For LaAsTe (Pnma), the density depends on biaxial strain in the (001) plane. The aim is a value of 6.495 g/cm³, within 0.020 g/cm³. The calculations are done with PET-OMat-S in UPET. The settings at which a calculation may be performed are restricted to 0, +1.2, +2.4 and +3.6 %.

The first result is 6.435 g/cm³. It comes from the run at +1.2 %.
So far the result was too low. It is known that stretching a crystal usually lowers its density. That pointed to 0 % as the next setting. The run gave 6.538 g/cm³.
Between 0 % and +1.2 % there is no other setting. The target, 6.495 g/cm³, falls between their results. Neither is close enough. The best result is 6.538 g/cm³, from 0 %. Interpolating linearly gives an estimate of about +0.5 %.